AlInO3 (C2/m): finding the right pressure for a target band gap

This search looks for the pressure that brings the band gap of AlInO3 (C2/m) to 2.54 eV (tolerance 0.01 eV). Calculations use PBE in GPAW 26.7.0. The available settings are limited to 0, 2, 4 and 6 GPa, and the answer must be sought among these.

At 0 GPa the first run comes out at 2.34 eV.
Since the first run already used an extreme setting and its value was too low, the search can only move one way. 2 GPa is next and gives 2.45 eV.
A straight line through the last two runs hits the target at about 3.6 GPa. The nearest available setting is 4 GPa, which gives 2.54 eV.
That is within the tolerance, so the search stops here after three runs.